The aim is to find the strain along [111] under uniaxial stress at which InN (zinc blende) has a volume per atom of 16.168 Å³, to within 0.020 Å³. I use PBE in VASP 6.6.1. Runs are available at -2, -1, 0, +1 and +2 % and at no other settings.

The first run, at 0 %, gives 16.115 Å³. My current result is too low, and stretching a crystal usually gives it more volume. I therefore chose +2 % and obtained 16.291 Å³.

A straight line through the last two runs reaches the target at about +0.6 %. The nearest available setting is +1 %, which gives 16.201 Å³. Outcome: no suitable setting. 0 % and +1 % are neighbouring settings whose results enclose 16.168 Å³, but each misses the tolerance. Best of the two is +1 % (16.201 Å³). By linear interpolation the target would be met at about +0.6 %.